Calculations with Stillinger-Weber in LAMMPS 22 Jul 2025 are used to find at which biaxial strain in the (110) plane the density of ZnSe (zinc blende) comes to 5.406 g/cm³, within 0.007 g/cm³. Runs could be performed at -2.25, -1.5, -0.75 and 0 % and at no other settings.

A first calculation at 0 % gives 5.263 g/cm³. The value so far was too low. Since stretching a crystal usually lowers its density, the next run moved to -1.5 %, which gave 5.357 g/cm³. Drawing a straight line through the last two results puts the target near -2.28 %, so the next run is at -2.25 %, the closest setting available. It gives 5.407 g/cm³. Since this is within the tolerance of the target value, the search was complete after three runs.